The ionisation energy of Ge3Sn (R3m) should come to 4.434 eV, within 0.010 eV. I searched for the thickness of a hydrogen-capped film with (11-20) faces that does this, using PBE in the unnamed code. We can only run it at 6.4, 8.5, 10.6 and 12.7 Å.

The starting point was 8.5 Å, which gave 4.508 eV. That was above the target, and one run can't show the direction. A second run at 12.7 Å gave 4.383 eV. The target sits between what 8.5 Å and 12.7 Å gave. A run at 10.6 Å, between them, gave 4.434 eV. This lies within the tolerance of the target. The search took three runs.